Among 10 crystals of space group P-3m1 that contain selenium, one with a maximum zone-centre phonon frequency without LO shift of 286 cm⁻¹ within 6 cm⁻¹ is sought. Candidates are calculated one after the other with PBE using the unnamed code. For each candidate, the volume per atom has been determined in previous calculations, as summarised in the table below.

```
candidate   volume per atom (Å³)
ZnPb2Te2Se                  29.6
Mg2PbSe2S                   22.8
ScGaAu2Se4                  25.8
Cd2SnSe3                    24.9
SnPb2Te2Se                  32.7
Zn2PbSe2S                   21.5
CdPb2Te2Se                  31.3
HgPb2Te2Se                  31.5
Hg2PbSe2S                   25.0
Mg2SnSe3                    23.4
```

Among crystals of space group P-3m1 that contain selenium, a larger volume per atom has generally been found to accompany a lower maximum zone-centre phonon frequency without LO shift in earlier results. The selection of candidates is guided accordingly.

The first candidate is ZnPb2Te2Se, with a maximum zone-centre phonon frequency without LO shift of 136 cm⁻¹. This value is too low, so a crystal with a smaller volume per atom is considered next: Mg2PbSe2S, whose volume per atom is 22.8 Å³. It gives 298 cm⁻¹. Linear estimation from the two latest results indicates a volume per atom of about 23.3 Å³. Of those remaining, Mg2SnSe3 (23.4 Å³) is the nearest, and it gives 287 cm⁻¹. With this result, the crystal sought has been found, the target of 286 cm⁻¹ having been met after three runs.